The task is to find which of 10 crystals of two elements has a band gap of 3.267 eV, to within 0.100 eV. We work through the candidates one by one. The calculations use LDA in VASP 6.6.1. The relaxation of the structures was done beforehand, with HSE06. Below is the known mean atomic mass for each candidate.

| candidate | structure | mean atomic mass (u) |
|---|---|---|
| CdSe | P6_222 | 95.7 |
| GeN2 | Pa-3 | 33.5 |
| SnO2 | C2/m | 50.2 |
| ZrO2 | C2/m | 41.1 |
| Ta2O5 | C2/c | 63.1 |
| TiO2 | P6_3/mmc | 26.6 |
| SrO2 | I4/mmm | 39.9 |
| Si3N4 | P6_3/m | 20.0 |
| SrO2 | Cmcm | 39.9 |
| ZnS | P6_3mc | 48.7 |

The choice was guided by earlier results for crystals of two elements. In that group, those with a higher mean atomic mass mostly have a smaller band gap.

We start with SnO2. The result is 1.159 eV.

The value is too low, so the next crystal needs a lower mean atomic mass. We try Si3N4 (20.0 u) and get 4.174 eV.

From the last two results, a straight line suggests a mean atomic mass near 29.1 u. We take TiO2, whose mean atomic mass is 26.6 u. The result is 3.277 eV.

That matches the target of 3.267 eV within the tolerance. The search ends with this crystal.